Calculations with PBEsol in CP2K, one candidate at a time, are used to find which of 12 crystals that contain sulfur has a volume per atom of 21.454 Å³, allowing 0.300 Å³.

The table below lists the mean atomic mass of each candidate, which is already known.

\begin{tabular}{lrr}
\hline
candidate & structure & mean atomic mass (u) \\
\hline
ZnAg2SiSe2S2 & C2 & 66.4 \\
TiSnS4 & P-4m2 & 49.1 \\
TiPbS3 & cubic perovskite & 70.2 \\
Hf2As2S & P-3m1 & 107.8 \\
Rh2S3 & R-3c & 60.4 \\
Sn2SN & P4/mmm & 70.9 \\
AlCuS2 & I-42d & 38.7 \\
Ca4SO3 & Pm-3m & 30.0 \\
BaZrS3 & P6\_3/mmc & 64.9 \\
LaLuS3 & C2/m & 82.0 \\
BaTi2PbS6 & P4/mmm & 63.3 \\
Zr2SN2 & P6\_3/mmc & 48.5 \\
\hline
\end{tabular}

Past results for crystals that contain sulfur suggest that a higher mean atomic mass mostly comes with a larger volume per atom. The search leans on that tendency when picking candidates.

The first candidate is LaLuS3, and its volume per atom comes out at 23.905 Å³.

That is too high, so the next candidate should have a lower mean atomic mass: ZnAg2SiSe2S2, with 66.4 u. It gives 22.019 Å³.

Joining the last two results with a straight line points to a mean atomic mass of about 61.7 u. Among those still untried, Rh2S3 (60.4 u) is nearest, and its result is 16.066 Å³.

A straight line through the last two results puts the target at a mean atomic mass of about 65.8 u. Of the crystals left, BaZrS3 comes closest with 64.9 u, and it gives 24.922 Å³.

Since the value is above the target, the search moves to a crystal with a lower mean atomic mass, namely BaTi2PbS6 (63.3 u), which gives 21.580 Å³.

With that, the target of 21.454 Å³ is met within the tolerance, and the search has found its crystal after five runs.